The formation energy of 16 crystals that contain indium is to be calculated with SevenNet-0 in SevenNet 0.13.0, one candidate at a time, until one meets −0.5604 eV/atom within 0.0900 eV/atom. The following table collects the mean atomic mass, which is known in advance for all candidates.

| candidate | mean atomic mass (u) |
|---|---|
| In2Cu (I4/mcm) | 97.73 |
| Al2GaInN4 (P-42m) | 36.82 |
| KInPd (half-Heusler) | 86.78 |
| Sc4Al2GaInN8 (Cmmm) | 33.15 |
| Al3Ga3In2N8 (Cm) | 39.49 |
| GaIn4Bi3As2 (I-4m2) | 130.58 |
| LaScIn2O6 (R3) | 50.95 |
| In7Au4Sb (R3m) | 142.78 |
| YSc2In2N5 (C2/m) | 47.85 |
| Al2GaIn2P5 (R3m) | 50.82 |
| YAlIn2N4 (Cmmm) | 50.19 |
| TaInO4 (P-4m2) | 59.96 |
| In6SbAsP4 (Cm) | 84.12 |
| AlIn2As2P (I-4m2) | 72.91 |
| In3SbAs2 (P3m1) | 102.68 |
| AlIn3N4 (P3m1) | 53.43 |

For crystals that contain indium, earlier results indicate that the formation energy is mostly higher where the mean atomic mass is higher, and the search made use of this. The first candidate is Al2GaIn2P5, whose formation energy comes out as −0.4038 eV/atom. The value exceeds the target, so the next candidate has a lower mean atomic mass. This is YSc2In2N5, with 47.85 u, and it gives −1.0067 eV/atom. To raise the result, we choose a crystal with a higher mean atomic mass, YAlIn2N4 at 50.19 u, which gives −0.5391 eV/atom. Its value matches the target of −0.5604 eV/atom within the tolerance, so this crystal is the one the search was looking for.